Screening crystals that contain yttrium for a chosen value of the effective electron mass

We have 9 crystals that contain yttrium and want one with an effective electron mass of 0.21 mₑ, give or take 0.02 mₑ. The effective electron mass is obtained from TPSS calculations in VASP, for one candidate after another.

The band gap of each candidate is known from earlier calculations and is listed below.

```
candidate          band gap (eV)
Y4Ti3SnO14 (R-3m)          3.109
YGaN2 (R-3m)               1.532
YInN2 (R3m)                0.611
Y2ScInN4 (Pmmm)            0.692
Y2GaN3 (Cm)                1.214
YGaN2 (P-4m2)              0.385
Y2SiGeO7 (Cm)              4.710
KYMgN2 (P-4m2)             1.111
YAlO3 (I4/mcm)             3.692
```

For crystals that contain yttrium, previous results suggest that the effective electron mass is mostly larger where the band gap is larger. The choice is guided by this. The first candidate is Y2GaN3, with an effective electron mass of 0.24 mₑ. Too high. The next candidate, KYMgN2, has a smaller band gap (1.111 eV) and gives 0.32 mₑ. Contrary to the rule of thumb, KYMgN2 takes us further from the target. The band gap is clearly not the only factor, and the search goes on. To bring the value down, we pick Y2ScInN4, whose band gap of 0.692 eV is smaller. This yields 0.20 mₑ. Since the result lies within the tolerance, this is the crystal sought and no further candidates need checking.